The mean nearest-neighbour distance of YScGaN3 (Imm2) as a function of pressure

We ask at which pressure the mean nearest-neighbour distance of YScGaN3 (Imm2) reaches 2.1508 Å, within 0.0020 Å. PBEsol calculations in VASP answer this. Calculations are available only at 0, 5, 10 and 15 GPa.

The search begins at 0 GPa, with a result of 2.1928 Å. So far the value is too high. The next setting is 10 GPa, chosen because pressure usually brings the atoms closer together. It gives 2.1639 Å. The last two runs suggest, by a straight line, about 14.5 GPa. The closest setting we can use is 15 GPa. It yields 2.1502 Å. The target is reached at 15 GPa, with 2.1502 Å. In total, we made three runs.